We look for the biaxial strain in the (0001) plane at which In2CuSnO6 (P-6m2) has a density of 6.498 g/cm³, within 0.006 g/cm³, and run CHGNet 0.3.0 calculations in the chgnet package to find it. The workflow accepts only -1, -0.5, 0, +0.5 and +1 % as settings, so the answer has to come from this list.

Starting at +1 %, we obtain 6.413 g/cm³. With the value too low, we turn to +0.5 %, because stretching a crystal usually lowers its density. This run gives 6.444 g/cm³. A straight line through the last two runs reaches the target at about -0.37 %. The nearest available setting is -0.5 %, which gives 6.499 g/cm³. This meets the target of 6.498 g/cm³ within the tolerance, which ends the search after three runs.

The following table collects the runs described above in the order in which they were carried out.

| strain (%) | density (g/cm³) |
|---|---|
| 1 | 6.413 |
| 0.5 | 6.444 |
| -0.5 | 6.499 |